We search 10 crystals that contain magnesium for a band gap of 0.8 eV, within 0.1 eV. Each candidate needs its own calculation. These use PBEsol+D3 in SIESTA. Structure relaxation was done separately, with PBEsol.

The following table gives the known mean atomic mass of every candidate.

```
candidate  structure  mean atomic mass (u)
MgZnTe2          R3m                  86.2
Mg3P2          P-3m1                  27.0
Mg4SiGeO8       P3m1                  23.3
Mg2TeS           R3m                  52.1
MgZnHgTe3         Pm                 112.2
MgZnSi2N4       P2_1                  25.2
Na2MgCl4        Pbam                  30.3
MgZnO2          R-3m                  30.4
MgZn4S5          I-4                  44.6
Mg2ZnCdO4         Pm                  36.3
```

For crystals that contain magnesium, earlier results link two properties. A higher mean atomic mass mostly comes with a smaller band gap. We pick candidates with this in mind.

1. The first candidate is MgZn4S5. Its band gap comes out as 2.6 eV.
2. We are above the target. Next is MgZnTe2, with a higher mean atomic mass of 86.2 u. Its result is 1.5 eV.
3. Too high. We move to a higher mean atomic mass and choose MgZnHgTe3 (112.2 u). The result is 0.8 eV.

The tolerance is met. We have found the crystal we were looking for.